Sought is the pressure that brings the Fermi velocity of ZrNbSi2 (Pmmm) to 5.25 ×10⁵ m/s, to within 0.01 ×10⁵ m/s, as calculated with PBEsol in VASP. At settings other than 0, 2.5, 5, 7.5 and 10 GPa, no runs are possible.

The first run, at 0 GPa, gives 5.16 ×10⁵ m/s. Result of the first run: too low, at an extreme setting. That leaves the settings on one side only. Next: 2.5 GPa, which gives 5.20 ×10⁵ m/s. Drawing a straight line through the last two results puts the target at about 5.6 GPa, so 5 GPa is run next and gives 5.23 ×10⁵ m/s. By a linear estimate from the last two runs, the target lies near 6.7 GPa. The closest setting available, 7.5 GPa, gives 5.28 ×10⁵ m/s. Between the neighbouring settings 5 GPa and 7.5 GPa the result passes the target of 5.25 ×10⁵ m/s, yet both miss the tolerance. So the search ends without a match. 5 GPa comes closest with 5.23 ×10⁵ m/s, and a straight line between the two points gives about 6.0 GPa for the target.